# Screening crystals of space group P4/mmm for a chosen formation energy

Among 9 crystals of space group P4/mmm, we seek one whose formation energy is −1.841 eV/atom, to within 0.100 eV/atom. Each candidate is calculated in turn with MACE-MPA-0, using MACE. The mean nearest-neighbour distance of each candidate is known from earlier calculations and is listed in the following table.

```
candidate   mean nearest-neighbour distance (Å)
NiW                                       2.650
HfTiSn2O6                                 2.145
LiHgO                                     2.176
LaYTi2O6                                  2.124
Sc2PtIr                                   2.813
Sr3Ta2SnO9                                2.202
TiAl2Co                                   2.567
Li6Se2ICl                                 2.609
NbP4                                      2.283
```

Since earlier results for crystals of space group P4/mmm show that a larger mean nearest-neighbour distance mostly accompanies a higher formation energy, we let the mean nearest-neighbour distance guide the choice.

The search starts at LiHgO, whose calculated formation energy is −0.924 eV/atom.

Too high a value calls for a smaller mean nearest-neighbour distance. The next candidate is LaYTi2O6, at 2.124 Å, and it yields −3.239 eV/atom.

Joining the last two results by a straight line, we expect the target at a mean nearest-neighbour distance of roughly 2.155 Å. Among the candidates left, HfTiSn2O6 (2.145 Å) is nearest, and its result is −2.456 eV/atom.

Let us summarize the search. Following its rule and the results gathered, one expects the desired crystal to have a mean nearest-neighbour distance no lower than 2.145 Å and no higher than 2.176 Å. Inspection of the remaining candidates shows that none has a mean nearest-neighbour distance in this interval, so the search yields no crystal. For comparison, HfTiSn2O6 gave the closest value, −2.456 eV/atom, over the three runs carried out.